Target lattice parameter b of H4C4NO (C2/c): scan over pressure

The question was at which pressure the lattice parameter b of H4C4NO (C2/c) would come to 10.273 Å, with a tolerance of 0.040 Å. Calculations with HSE06+D3(BJ) in the unnamed code were used to answer it. Runs were limited to 0, 1.5, 3 and 4.5 GPa, and the answer was sought among these settings only.

Starting at 0 GPa, the calculation returned 10.976 Å. So far the value had been too high. It is established that pressure usually shortens the lattice parameters, so 1.5 GPa was chosen for the next run, and it gave 10.610 Å. The last two runs, joined by a straight line, pointed to about 2.9 GPa. The next run was therefore made at 3 GPa, the nearest available setting, and gave 10.396 Å. A linear estimate from the last two runs put the target at about 3.9 GPa, so we ran at 4.5 GPa, the closest setting available. It gave 10.246 Å. With this result inside the tolerance, the search was complete after four runs.